## A target mean nearest-neighbour distance among crystals that contain hafnium

Which of 13 crystals that contain hafnium has a mean nearest-neighbour distance of 2.231 Å, within 0.030 Å? The mean nearest-neighbour distance is calculated with PBEsol in the unnamed code, one candidate at a time.

Known for all candidates is the mean atomic mass, listed here:

```
candidate       structure  mean atomic mass (u)
HfMo            CsCl type                   137
HfNb3N4            I4/mmm                    64
MgHfO3                R3c                    50
HfTi2TaO8            Cmm2                    49
MgHf3N4             Pm-3m                    77
ZrHfAlN3             I4mm                    56
Hf3Co2Si3            Cmcm                    92
HfSi3Ge2C2           P3m1                    54
ZrHf5Ni3Pt3Ge6       Pmm2                   121
Hf4Co7Ge6           Im-3m                    92
HfTi2VO8               P2                    38
HfInCu2           Heusler                   105
Zr3HfSi4C8             Cm                    41
```

For crystals that contain hafnium, earlier results show that the mean nearest-neighbour distance is mostly larger when the mean atomic mass is higher, so the next candidate is chosen with that in mind.

The search starts with HfTi2VO8, which gives 1.877 Å. That lies below the target. Choosing a higher mean atomic mass leads to HfNb3N4, at 64 u, which gives 2.205 Å. It is therefore the crystal that was sought, and no further candidates need checking.